Among 10 crystals of space group Cmm2, I looked for one with a formation energy of -0.90 eV/atom to within 0.04 eV/atom. The calculations were done with PBE in VASP, one candidate at a time.

Here is the mean nearest-neighbour distance of each candidate, as known from earlier calculations:

| candidate | mean nearest-neighbour distance (Å) |
|---|---|
| NbCu3Se2S2 | 2.37 |
| FeCo7 | 2.47 |
| HfGeSn2O8 | 2.00 |
| VCu3Se2S2 | 2.28 |
| Zn3Cd3Se2C2 | 2.29 |
| MnFe2Co8Ni | 2.46 |
| MnFeCo2 | 2.44 |
| TaCu3Se2S2 | 2.37 |
| Zn6Cd2Te2SeS5 | 2.45 |
| ScAlGa2N4 | 2.07 |

In earlier results for crystals of space group Cmm2, the ones with a larger mean nearest-neighbour distance were mostly also the ones with a higher formation energy, and that guided the order of the search.

I started with MnFe2Co8Ni, which gave 0.04 eV/atom. The result lies above the target. The next candidate was VCu3Se2S2, with a smaller mean nearest-neighbour distance of 2.28 Å, and it gave -0.56 eV/atom. The value is too high, so the next choice was ScAlGa2N4, whose mean nearest-neighbour distance is smaller at 2.07 Å. It came out at -0.72 eV/atom. Since the result is above the target, I moved to a smaller mean nearest-neighbour distance and took HfGeSn2O8 (2.00 Å), which gave -2.09 eV/atom. After four runs, the search has come up empty. Going by the results so far and the rule we used to steer it, the crystal we want should have a mean nearest-neighbour distance between 2.00 Å and 2.07 Å, but none of the remaining candidates falls in that range. The closest we got was ScAlGa2N4, at -0.72 eV/atom.